I looked for the strain along [111] under uniaxial stress at which VGe3 (Pm-3n) has a transverse strain of 0.389 %, allowing 0.080 % either way, using PBEsol in GPAW. Runs are possible only at the following settings: -1.5, -0.75, +0.75 and +1.5 %.

The starting point was +0.75 %, where the result was -0.389 %. It is known that a crystal that is stretched in one direction usually shrinks across it. As the value was too low, the next run used -1.5 %, and the result was 0.770 %. Drawing a straight line through the last two results, one arrives at about -0.76 %. The closest setting available is -0.75 %, and it gave 0.390 %. With this result the target is met within the tolerance, after three runs.